**Which of the crystals that contain tellurium has the wanted maximum zone-centre phonon frequency without LO shift: work so far**

This search covers 9 crystals that contain tellurium. The aim is a maximum zone-centre phonon frequency without LO shift of 154 cm⁻¹, with a tolerance of 20 cm⁻¹, and the maximum zone-centre phonon frequency without LO shift is computed with PBEsol in Quantum ESPRESSO for one candidate at a time. The table below lists the volume per atom of each candidate, taken from earlier calculations.

| candidate | structure | volume per atom (Å³) |
|---|---|---|
| Hg4TeSeS2 | Cm | 28.465 |
| MgTe | P4_2/mnm | 34.865 |
| Be2TeSe | I-42d | 19.337 |
| Sr4Te3S | Pm-3m | 33.912 |
| Hf2TeN2 | Immm | 18.899 |
| MgZnTeSe | R3m | 27.223 |
| Hg4TeSe3 | P-43m | 30.331 |
| Al2TeC | I-42d | 18.500 |
| PtPbTeSe | R3m | 24.927 |

We let earlier results guide the search. For crystals that contain tellurium, those with a larger volume per atom have mostly shown a lower maximum zone-centre phonon frequency without LO shift.

The search begins with Hg4TeSeS2, with a maximum zone-centre phonon frequency without LO shift of 253 cm⁻¹. Too high. We therefore moved to a larger volume per atom and took Hg4TeSe3, with 30.331 Å³. It yields 162 cm⁻¹. This crystal is the one we were looking for, so the search stops here.